**Finding the strain along [110] under uniaxial stress at which TiN (rock salt) reaches a wanted volume per atom**

This search targets a volume per atom of 9.575 Å³ (within 0.006 Å³) for TiN (rock salt), varying the strain along [110] under uniaxial stress. All runs use SevenNet-0 in SevenNet. Runs can be performed at -3.6, -2.4, -1.2 and 0 %, but not at any intermediate setting.

At 0 %, the first result is 9.617 Å³. Because stretching a crystal usually gives it more volume, a value that is too high points toward -1.2 %. That run gives 9.577 Å³. This matches the target of 9.575 Å³ within the tolerance, so the search ends.